To identify a crystal with a bulk modulus of 34 GPa (tolerance 6 GPa) among 14 crystals that contain oxygen, candidates were calculated sequentially with optB88-vdW in SIESTA.

Values of volume per atom for each candidate, from earlier calculations, are listed below.

```
candidate,volume per atom (Å³)
Ba2ZrPbO6 (Fm-3m),15.7
Si2CO6 (C2),10.2
Li5AgSO2 (P4/mmm),13.6
Ba2TiPbO6 (Fm-3m),14.7
SnO (P4/nmm),19.1
ZrO2 (P4_2/nmc),11.5
SrTaO3 (cubic perovskite),13.3
GeO2 (P4_2/mnm),9.9
Rb2Sn2O5 (P4/mmm),17.1
Cu2O (Pn-3m),13.3
Sc2AsPO8 (I-4m2),11.3
CdO (zinc blende),16.8
AlClO (Pmmn),15.1
ZnO (rock salt),9.9
```

For crystals that contain oxygen, earlier results indicate that a larger volume per atom mostly goes with a lower bulk modulus. The next candidate is chosen on this basis. Sc2AsPO8 is calculated first and gives 157 GPa. Too high. Moving to a larger volume per atom, the next run is Rb2Sn2O5 (volume per atom 17.1 Å³), with a result of 73 GPa. Above target. Next is SnO, with a larger volume per atom (19.1 Å³). Result: 36 GPa. This is the required crystal. The search is complete after three runs.